# Finding the biaxial strain in the (110) plane at which Cu3SbSe4 (I-42m) reaches a target density

At which biaxial strain in the (110) plane does the density of Cu3SbSe4 (I-42m) come to 6.02 g/cm³, within 0.01 g/cm³? This was determined from PET-OMAD-S calculations in UPET. Within this study, runs can be made at -2.25, -1.5, -0.75 and 0 % and at no other setting.

A first calculation at 0 % results in 5.90 g/cm³. At this stage the result was too low. It is known that stretching a crystal usually lowers its density, so -0.75 % was chosen next, giving 5.94 g/cm³. From a straight line through the two most recent points, the target lies at roughly -2.25 %. At -2.25 %, the closest setting available, we obtain 6.02 g/cm³. No further settings were tried, as this value falls within the tolerance. The search thus required three runs.